This memo records a search among 10 crystals of space group I-4m2 for a longitudinal speed of sound of 6.06 km/s within 0.10 km/s, calculating one candidate at a time with PET-OMat-S in UPET.

The candidates and their known mean atomic mass values are as follows.

```
candidate,mean atomic mass (u)
Al2InAs2P,58
YFeNiSi2,52
CaMnFeP2,43
ZrSi2C3,31
Hg5Se3S2,130
VSi2BiO8,37
CoNiCuMo,69
Mg2Cd3TeS4,64
HfGeO4,53
Si6SnC7,27
```

Among crystals of space group I-4m2, mean atomic mass and longitudinal speed of sound mostly move in opposite directions in earlier results: a higher mean atomic mass goes with a lower longitudinal speed of sound. The search uses this.

CaMnFeP2 is calculated first. Its longitudinal speed of sound is 6.24 km/s.

The last value is too high. Moving to a higher mean atomic mass, the next candidate is YFeNiSi2, with 52 u. It gives 6.71 km/s.

The result for YFeNiSi2 moved away from the target, contrary to the rule of thumb. The mean atomic mass is therefore not the only factor. The search continues. Since the value exceeds the target, Mg2Cd3TeS4 is chosen next for its higher mean atomic mass of 64 u. Result: 4.20 km/s.

From a straight line through the two latest results, the target corresponds to a mean atomic mass of about 55 u. The next candidate is HfGeO4, at 53 u, with a result of 6.02 km/s.

This is the crystal sought, and the search ends.